Target: a lattice parameter c of 13.4803 Å (tolerance 0.0600 Å) for GaIn3O6 (R3), adjusted through the share of In replaced by Al. Method: PBE, CP2K 2026.2. Calculations are available only at 0, 33.3, 66.7 and 100 %.

The first run, at 33.3 %, gives 13.9461 Å. Too high. With only one run, the direction is unknown, so 0 % was tried next. The result is 14.4706 Å. The last two results, connected by a straight line, meet the target at about 63 %. At 66.7 %, the closest available setting, the result is 13.4833 Å. The result agrees with the target of 13.4803 Å within the tolerance, so no further runs were made.